YPtBi (half-Heusler): solving for the strain along [111] under uniaxial stress at a wanted transverse strain

Calculations with PET-MAD-S 1.6+D3(BJ) in UPET were used to find the strain along [111] under uniaxial stress at which the transverse strain of YPtBi (half-Heusler) is 0.687 %, within 0.070 %. The setting can only take the values -2, -1, +1 and +2 %.

Starting at +2 % gives −0.665 %.

The value so far is too low. Since a crystal that is stretched in one direction usually shrinks across it, the next setting to try is +1 %, which gives −0.338 %.

From a linear estimate the target lies at about −2.1 %, so next is −2 %, the closest available. It gives 0.685 %.

That is within the tolerance of the target, so the search stops here after three runs.